The task is to find the share of Sn replaced by Ge at which Sn3N4 (I-43d) has a mean nearest-neighbour distance of 2.080 Å, to within 0.010 Å. Each run uses MACE-MPA-0 in MACE 0.3.16. Runs can only be done at 0, 66.7, 83.3 and 100 %. Nothing in between is available.

We start at 100 % and obtain 1.872 Å. Run 1 was at an end of the available range. The value was too low. The search continues on the one remaining side. Setting 83.3 % gives 1.878 Å.

Right direction, but too short a step. The run at 0 %, further on, yields 2.074 Å. That is close enough to the target of 2.080 Å, so the search stops here after three runs.